## Screening crystals that contain germanium for a specified mean nearest-neighbour distance

This entry documents a search among 14 crystals that contain germanium for a mean nearest-neighbour distance of 2.6041 Å (tolerance 0.0400 Å), evaluating candidates individually with r2SCAN in GPAW 26.7.0.

The mean atomic mass of each candidate is already known and is listed below.

\begin{tabular}{lr}
\hline
candidate & mean atomic mass (u) \\
\hline
V10Si3Ge3 (P-62m) & 50.72 \\
Li2AuGe (F-43m) & 70.87 \\
GeSn3Pb4 (P-43m) & 157.19 \\
TiGeSn2Se4S4 (C2) & 66.84 \\
Ti4Si3Ge (Fmmm) & 43.54 \\
TiMoGe4 (P2/c) & 72.39 \\
GeSnN2 (Ima2) & 54.84 \\
CaGeO3 (R-3c) & 32.14 \\
CoNiSiGe (Pmm2) & 54.59 \\
CsGeI2Br (Pmmm) & 107.85 \\
MgGeO3 (R-3c) & 28.99 \\
Si2GeSnO8 (P3) & 31.29 \\
CuAgGeS3 (Cm) & 56.70 \\
TiGe (zinc blende) & 60.25 \\
\hline
\end{tabular}

In earlier results for crystals that contain germanium, the mean nearest-neighbour distance was mostly larger when the mean atomic mass was higher. This tendency is used to select among the candidates. MgGeO3 is taken first. Its mean nearest-neighbour distance comes out as 1.7946 Å. Since the result is below target, CsGeI2Br is chosen for its higher mean atomic mass of 107.85 u. It gives 3.1190 Å. A linear estimate from the last two results places the target near a mean atomic mass of 77.19 u. The closest remaining candidate is TiMoGe4, at 72.39 u, which yields 2.5851 Å. This crystal is the one that was sought, and the search ends here.